Calculations with PBE in the unnamed plane-wave code are used to find the pressure at which the density of MgO (rock salt) comes to 3.45 g/cm³, within 0.01 g/cm³. The choice of setting is confined to -2, -1, 0, 3, 7, 15, 30, 50, 75 and 100 GPa, as runs cannot be performed anywhere else.

A first run was made at 0 GPa, giving 3.48 g/cm³. Because pressure raises the density, a value that is too high indicates on which side the next setting should lie. The run is therefore made with −1 GPa. It gives 3.45 g/cm³. As the target is reached within the tolerance, the search is stopped. Two runs were made in all.